Target: in-plane stress of CuSe (Cmcm) equal to −2.80 GPa, within 0.40 GPa. The biaxial strain in the (001) plane needed is found from PET-OMAD-S calculations in UPET. Calculations can be carried out at -1.6, -0.8, +0.8 and +1.6 % and at no other settings.

A first run at −0.8 % gives −1.63 GPa.

The value so far is too high. Since more stretching needs more tensile stress, the next setting was taken on the side this indicates: −1.6 %, which gave −3.44 GPa. No available setting reaches −2.80 GPa within the tolerance. The target falls between the results at −1.6 % and −0.8 %, two neighbouring settings. Of these, −1.6 % is closer, with −3.44 GPa. A linear estimate between the two results places the target at about −1.32 %.